**Which of the crystals of space group I-42m has the maximum zone-centre phonon frequency without LO shift we need**

The question was which of these 12 crystals of space group I-42m reaches a maximum zone-centre phonon frequency without LO shift of 361.6 cm⁻¹, give or take 10.0 cm⁻¹. I worked through them one by one with r2SCAN in VASP 6.6.1. For each candidate, the volume per atom is known from calculations done before:

| candidate | volume per atom (Å³) |
|---|---|
| Cu2HgSiSe4 | 22.553 |
| MgIn2Se4 | 28.697 |
| Al3InP4 | 21.631 |
| Si7Ge | 20.425 |
| Cu2HgGeS4 | 19.903 |
| CdAg2GeTe4 | 32.224 |
| Ga3AlAs4 | 22.782 |
| ZrCdCu2Se4 | 24.558 |
| CdAg2SnTe4 | 33.933 |
| Cu2HgSiS4 | 19.204 |
| Cu2HgSiTe4 | 28.020 |
| CdCu2SnS4 | 21.209 |

The choice was guided by earlier results on crystals of space group I-42m: those with a larger volume per atom mostly have a lower maximum zone-centre phonon frequency without LO shift.

The first crystal I calculated was Al3InP4, which gave 448.1 cm⁻¹. Too high. Next I took ZrCdCu2Se4, whose volume per atom is larger (24.558 Å³), and got 266.6 cm⁻¹. Joining the last two results with a straight line, I expected the target at a volume per atom of roughly 23.026 Å³. So I took Ga3AlAs4 (22.782 Å³) and got 362.1 cm⁻¹. That makes this the crystal I was after, matching 361.6 cm⁻¹ closely enough.